# Mean nearest-neighbour distance of HfTiSe4 (single layer) as a function of share of Se replaced by Te

For HfTiSe4 (single layer), the share of Se replaced by Te that gives a mean nearest-neighbour distance of 2.82 Å within 0.01 Å is determined with PBE, using GPAW. Runs are restricted to 0, 25, 50, 75 and 100 %.

At 0 %, a value of 2.60 Å is obtained in the first run. The first run was made at one end of the available settings, and its value was too low. Only settings on one side remain, so 25 % was run next. It gave 2.64 Å. As the last step fell short, the search continues in the same direction at 50 %, where 2.68 Å is found. The change was in the right direction but too small. A further step to 100 % is made and gives 2.82 Å. This lies within the tolerance of the target, and the search is stopped here.